**Finding the strain along [100] under uniaxial stress at which FeNiSi2 (P2_1) reaches a target density**

For FeNiSi2 (P2_1), the strain along [100] under uniaxial stress is varied until the density comes to 6.305 g/cm³, within 0.004 g/cm³. The calculations use PBE in GPAW. No settings other than 0, +1, +2 and +3 % can be run.

The first run, at +3 %, gives 6.248 g/cm³. Value too low. The correction follows from the fact that stretching a crystal usually lowers its density, so +1 % is run next and gives 6.303 g/cm³. This is within the tolerance, and the search ends after two runs.